The question here is at which biaxial strain in the (0001) plane the density of ZnBeTeSe (P3m1) comes within 0.01 g/cm³ of 5.35 g/cm³. I answered it with PBEsol calculations in Quantum ESPRESSO 7.5. My runs can be set up at -1.5, -1, -0.5 and 0 % and nowhere else.

The first run, at 0 %, gives 5.27 g/cm³.
So far the value is too low. Since stretching a crystal usually lowers its density, I moved to -1 %, which gives 5.35 g/cm³.
This is within the tolerance, so I ended the search here.